This search targets a density of 6.33 g/cm³, within 0.01 g/cm³, for ZrTiN2 (P4/mmm), varying the pressure. All runs use PBE in SIESTA. Calculations are available only at the following settings: 0, 2, 4 and 8 GPa.

The search starts at 0 GPa, with a result of 6.27 g/cm³.

It is known that pressure raises the density. As the value was too low, the search moved to 4 GPa, and the result was 6.37 g/cm³.

The linear estimate from the last two runs is about 2.4 GPa. The run is made at 2 GPa, the nearest available setting, and gives 6.32 g/cm³.

This lies within the tolerance of the target value, and the search ends here.

For reference, the runs are tabulated below in the order in which they were made.

| pressure (GPa) | density (g/cm³) |
|---|---|
| 0 | 6.27 |
| 4 | 6.37 |
| 2 | 6.32 |